**Finding the strain along [001] under uniaxial stress that gives ZrHfO4 (I4_1/a) the wanted transverse strain**

Goal: find the strain along [001] under uniaxial stress at which ZrHfO4 (I4_1/a) has a transverse strain of −0.071 %, give or take 0.009 %. Method: SevenNet-l3i5 in SevenNet. The settings we could run are -1, -0.5, +0.5 and +1 %. Nothing in between was computed.

Run 1 at −0.5 % comes out at 0.046 %. A crystal that is stretched in one direction usually shrinks across it. Given that the value is too high, +1 % is the sensible next setting, and it gives −0.097 %. A straight line through the last two runs reaches the target at about +0.73 %. The nearest available setting is +0.5 %, which gives −0.051 %. Neither +0.5 % nor +1 % gets within the tolerance, although the target of −0.071 % lies between their results and the two settings are neighbours. Closest result: −0.051 %, from +0.5 %. By linear interpolation the target corresponds to about +0.72 %.